Choosing the biaxial strain in the (10-10) plane for a set minimum direct gap in ZnSe (wurtzite)

This search looks for the biaxial strain in the (10-10) plane that gives ZnSe (wurtzite) a minimum direct gap of 1.21 eV ± 0.02 eV. The runs are made with PBE in GPAW. Runs are possible only at -2.4, -1.2, 0, +1.2 and +2.4 %.

The search begins at −1.2 %, which gives 1.25 eV. This is too high. One run does not show which way to go, so a second run follows at −2.4 %. It gives 1.27 eV. The linear estimate from the last two runs is about +1.2 %. The next run uses the nearest available setting, +1.2 %, and gives 1.08 eV. The target is bracketed by the runs at −1.2 % and +1.2 %. A run in between, at 0 %, gives 1.21 eV. This is within the tolerance of the target. The search ends with four runs in total.